# Search among crystals of the Cu3Au type for a given maximum zone-centre phonon frequency without LO shift

Which of 10 crystals of the Cu3Au type has a maximum zone-centre phonon frequency without LO shift of 226.0 cm⁻¹ within 3.0 cm⁻¹ is determined by PBEsol calculations in VASP 6.6.1, one candidate at a time.

Known values of the mean atomic mass for the candidates:

| candidate | mean atomic mass (u) |
|---|---|
| FeAu3 | 161.69 |
| VAu3 | 160.46 |
| LaZn3 | 83.76 |
| Mg3P | 25.97 |
| ZnCu3 | 64.00 |
| HfIr3 | 188.79 |
| Cu3Ag | 74.63 |
| VPd3 | 92.55 |
| BaIn3 | 120.45 |
| RhRu3 | 101.53 |

Earlier results for crystals of the Cu3Au type show that those with a higher mean atomic mass mostly have a lower maximum zone-centre phonon frequency without LO shift, which guides the choice.

LaZn3 comes first and gives 155.2 cm⁻¹. This is too low, so a crystal with a lower mean atomic mass is next: Mg3P, at 25.97 u. It gives 301.4 cm⁻¹. The last two results, joined by a straight line, point to a mean atomic mass of about 55.77 u. The nearest candidate left is ZnCu3 (64.00 u), which gives 240.3 cm⁻¹. A straight line through the last two results puts the target at a mean atomic mass of about 72.90 u. Of those left, Cu3Ag comes nearest (74.63 u) and gives 232.6 cm⁻¹. After four runs, the search ends without a match. The results so far and the rule guiding the search place the wanted mean atomic mass between 74.63 u and 83.76 u, and no untried candidate falls in that range. The closest result was that of Cu3Ag, at 232.6 cm⁻¹.